I looked for the biaxial strain in the (001) plane at which Ca4Al6O13 (I-43m) has a mean nearest-neighbour distance of 1.8543 Å, within 0.0010 Å. The runs used PET-MAD-S 1.6 in UPET 0.3.1. The calculations can only be done at -3, -2, -1 and 0 %, so those are the values to pick from.

I started at 0 %. That gave 1.8682 Å. We are too high at this point. It is known that stretching a crystal usually moves its atoms apart. That points to −1 %, which gives 1.8628 Å.

Drawing a straight line through the last two points gives about −2.6 %. The closest I could run was −3 %, which gave 1.8523 Å. −3 % and −1 % give results on either side of the target. So I went to −2 % in between, which gave 1.8575 Å. The search ends without a match. The target of 1.8543 Å lies between the results for −3 % and −2 %, which are neighbouring settings. Both miss the tolerance. −3 % comes closest, with 1.8523 Å. A line between the two points gives about −2.6 %.

For reference, this is the full list of runs in the order they were done.

```
strain (%)  mean nearest-neighbour distance (Å)
0                                        1.8682
−1                                       1.8628
−3                                       1.8523
−2                                       1.8575
```